Finding a crystal with a given density among crystals that contain oxygen

Here is our question. Which of 15 crystals that contain oxygen has a density of 5.540 g/cm³, within 0.100 g/cm³? We calculate the density for one candidate at a time, using PBEsol in VASP. Before starting, look at the mean atomic mass. The table gives it for all candidates.

```
candidate	structure	mean atomic mass (u)
LaSc2AlO6	R32	35
TaSi2GeO8	Pmm2	36
LaTi2FeO6	I-42m	39
Ti2TaNbO8	C222	41
NbV2WO8	Cmm2	42
Ca3ZnO4	Pm-3m	31
Zr2NbGeO8	P-4m2	40
AlRuBi2O6	Fm-3m	64
Ge3Bi2O9	P6_3/m	56
CaLaPO	R-3m	56
Y2Hf2O7	Fd-3m	59
RbLiNb2O6	R32	37
Mg2GeSnO6	C2/m	34
Ta3VN4O4	Cm	59
MnGeO3	R3c	35
```

Earlier results for crystals that contain oxygen show a trend. Those with a higher mean atomic mass mostly have a higher density. We use this to guide our choice.

The first candidate is Ge3Bi2O9. Its density comes out as 6.228 g/cm³. The value lies above the target. The next candidate should have a lower mean atomic mass. NbV2WO8 has 42 u, and it gives 6.643 g/cm³. With NbV2WO8, we got further from the target. The rule of thumb did not work here. Other things besides the mean atomic mass matter. The search goes on. Since the result is too high, the next candidate has a lower mean atomic mass. For Mg2GeSnO6 (34 u), we obtain 5.554 g/cm³. This is the crystal we were looking for. The search stops here.